### Determination of the biaxial strain in the (11-20) plane at which Zr3CN2 (P-3m1) attains a target strain normal to the plane

Target: a strain normal to the plane of −0.8 % (tolerance 0.1 %) for Zr3CN2 (P-3m1), adjusted through the biaxial strain in the (11-20) plane. Method: PET-OMat-S, UPET. Within this data set, the setting takes the values -1.5, -0.75, +0.75 and +1.5 % only.

A first run was made at −1.5 %. It gives 1.0 %. Because a crystal that is stretched in a plane usually gets thinner across it and the present value is too high, setting +0.75 % was taken next. It gave −0.5 %. A straight line through the last two runs reaches the target at about +1.20 %. The nearest available setting is +1.5 %, which gives −1.0 %. Between the adjacent settings +0.75 % and +1.5 % the result passes the target of −0.8 %, but at neither setting is it within the tolerance. The best available setting is +1.5 % (−1.0 %). Interpolating linearly gives approximately +1.20 %.